This search finds the biaxial strain in the (001) plane for which Sc4InB2N7 (Cm) reaches a minimum direct gap of 0.995 eV, with a tolerance of 0.010 eV. Runs use PBE in GPAW 26.7.0. The available settings are limited to -1, -0.5, 0, +0.5 and +1 %. No other values can be run.

Starting at 0 % gives 0.901 eV. The value is below target. To find the direction, the next run is at +1 %: 1.038 eV. The last two runs, joined by a straight line, meet the target at roughly +0.69 %. The next run is at +0.5 %: 0.969 eV. Look at +0.5 % and +1 %. No other setting lies between them. The target of 0.995 eV falls between their results. But both results miss the tolerance. So the search ends with +0.5 % as the closest, at 0.969 eV. Drawing a straight line between the two results gives about +0.69 %.